**Searching crystals that contain tantalum for a target band gap**

Which of 9 crystals that contain tantalum has a band gap of 4.168 eV, within 0.200 eV? We compute the band gap one candidate at a time with HSE06 in VASP. The geometries come from an earlier r2SCAN relaxation. Known values of the mean atomic mass for the candidates:

| candidate | structure | mean atomic mass (u) |
|---|---|---|
| LuYSc2Ta4O16 | C2 | 55.6 |
| TaFeO4 | C2/m | 50.1 |
| ScTaO4 | P2_1/c | 48.3 |
| Ba4TiTa2FeO12 | I4/mmm | 60.3 |
| La2TaAlO7 | Cmmm | 54.3 |
| TaAlSn2O6 | Fm-3m | 54.1 |
| TaCrN2 | P4/mmm | 65.2 |
| TaCu3Se2S2 | Cmm2 | 74.2 |
| LiTaO3 | R3c | 47.2 |

For crystals that contain tantalum, earlier results mostly pair a higher mean atomic mass with a smaller band gap, and this guides the search.

The search begins with TaFeO4, at 3.042 eV. Too low. Next is LiTaO3, with the lower mean atomic mass of 47.2 u, giving 5.371 eV. From a straight line through the last two points, the mean atomic mass should be near 48.7 u. We choose ScTaO4, with 48.3 u, and obtain 4.131 eV. This lies close enough to the target of 4.168 eV, which makes this crystal the answer.